## The thickness of a film with (001) faces at which ScVO4 (I4_1/a) reaches a desired ionisation energy

We look for the thickness of a film with (001) faces that brings the ionisation energy of ScVO4 (I4_1/a) to 7.740 eV, within 0.004 eV, using PBEsol calculations in the unnamed plane-wave code. Only the settings 5.3, 7.9, 10.6 and 13.2 Å are available for calculation.

Starting at 10.6 Å, we get 7.748 eV.

This exceeds the target. A second setting, 7.9 Å, tells us more: it gives 7.776 eV.

Since the step worsened the result, the next run lies on the opposite side, at 13.2 Å. It gives 7.738 eV.

The value falls inside the tolerance around the target, which ends the search after three runs.